Target: a Fermi velocity of 6.05 ×10⁵ m/s within 0.30 ×10⁵ m/s. Candidates: 10 crystals that contain aluminium. Calculations: WC, Quantum ESPRESSO, one at a time.

The mean nearest-neighbour distance of each candidate is known from earlier calculations:

```
candidate,structure,mean nearest-neighbour distance (Å)
AlFe2Mo,Heusler,2.51
MgAl,Fd-3m,2.92
AlCoCuIr,F-43m,2.52
ScAlAg2,Heusler,2.82
MnAl,CsCl type,2.53
TiAlN2,P-4m2,1.93
AlMo2,fluorite,2.56
AlMo3,Immm,2.64
Al3Ag,Cmmm,2.83
AlRu,CsCl type,2.58
```

Among crystals that contain aluminium, a larger mean nearest-neighbour distance has mostly gone with a higher Fermi velocity in earlier results. The choice of candidate follows this trend.

1. Run 1, AlMo2: 3.45 ×10⁵ m/s.
2. Too low. Next candidate, larger in mean nearest-neighbour distance: ScAlAg2 (2.82 Å), with 6.12 ×10⁵ m/s.

6.12 ×10⁵ m/s for ScAlAg2 is within the tolerance. Search finished after two runs.